Among 10 crystals of the Cu3Au type that contain platinum, a crystal is sought with a density of states near the Fermi level of 1.134 states/eV per atom, within a tolerance of 0.030 states/eV per atom. The density of states near the Fermi level of each candidate is calculated in turn with PBE, using CP2K 2026.2.

Previous calculations supply the following values of the mean nearest-neighbour distance for the candidates.

```
candidate  mean nearest-neighbour distance (Å)
LuPt3                                     2.89
ScPt3                                     2.83
Ag3Pt                                     2.90
VPt3                                      2.77
Pt3Sn                                     2.88
AlPt3                                     2.77
Pt3Pb                                     2.93
GaPt3                                     2.79
Ni3Pt                                     2.59
InPt3                                     2.87
```

Among crystals of the Cu3Au type that contain platinum, a larger mean nearest-neighbour distance has in earlier results mostly gone together with a lower density of states near the Fermi level. The search draws on this tendency. ScPt3 is calculated first and gives 0.697 states/eV per atom. The result lies below the target. A candidate with a smaller mean nearest-neighbour distance is therefore selected, namely VPt3, at 2.77 Å, and its calculation yields 1.118 states/eV per atom. Accordingly, this is the crystal that was looked for, and no further candidates need be examined.